Control of the volume per atom of BaSn2PbO6 (Amm2) by biaxial strain in the (001) plane

This search seeks the biaxial strain in the (001) plane at which the volume per atom of BaSn2PbO6 (Amm2) equals 15.299 Å³ within 0.030 Å³, computed with optB88-vdW in SIESTA. Calculations are available only at 0, +1, +2 and +3 %.

We begin at +1 % and obtain 14.899 Å³. Because stretching a crystal usually gives it more volume, a value that is too low points to +3 %. It gives 15.311 Å³. This is within tolerance of the target, and no further runs are needed. Between the runs, interpolation gives about +2.94 % for exactly 15.299 Å³.